Target lattice parameter a within a group of crystals of space group P-4m2

Target: a lattice parameter a of 4.51 Å, within 0.03 Å. Candidates: 12 crystals of space group P-4m2. Each is calculated in turn with SG4 in VASP.

For every candidate, the mean atomic mass is already known. It is listed below.

| candidate | mean atomic mass (u) |
|---|---|
| Ti2Al2Cu2PtRh | 72 |
| In3CuSb2Se2 | 101 |
| Ga3CuP2Te2 | 74 |
| In3CuSb2S2 | 89 |
| Ti2Al2NiCu2Pt | 66 |
| In2SbAs | 107 |
| Ga3CuP2Se2 | 62 |
| B2AsN | 28 |
| In3AgSb2Se2 | 107 |
| Ga3CuP2S2 | 50 |
| In3AgP2Se2 | 84 |
| In3CuSb2Te2 | 113 |

In earlier data on crystals of space group P-4m2, candidates whose mean atomic mass is higher mostly also have a lattice parameter a that is larger. The next pick relies on this. The search starts with Ga3CuP2Se2. The result is 3.87 Å. Too low, so the search moves to a higher mean atomic mass. In3CuSb2Se2 has 101 u and gives 4.43 Å. Below the target. A higher mean atomic mass is needed, so In2SbAs comes next, with 107 u. Its result is 4.46 Å. The result is below the target. In3CuSb2Te2 has a higher mean atomic mass (113 u) and is tried next. It gives 4.52 Å. This is the one that was looked for, with the target of 4.51 Å met.